For K2PbClF6 (Fm-3m), the pressure is varied until the mean nearest-neighbour distance comes to 2.4233 Å, within 0.0020 Å. The calculations use rev-vdW-DF2 in CP2K. No settings other than 0, 0.5, 1 and 2 GPa can be run.

A first calculation at 1 GPa yields 2.4050 Å. Value too low. The correction follows from the fact that pressure usually brings the atoms closer together, so 0.5 GPa is run next and gives 2.4136 Å.

A linear estimate from the last two runs puts the target near -0.06 GPa. The next run is at 0 GPa, the closest setting available, and gives 2.4238 Å. This is within the tolerance, and the search ends after three runs.

The runs are summarized below in the order in which they were performed.

```
pressure (GPa),mean nearest-neighbour distance (Å)
1,2.4050
0.5,2.4136
0,2.4238
```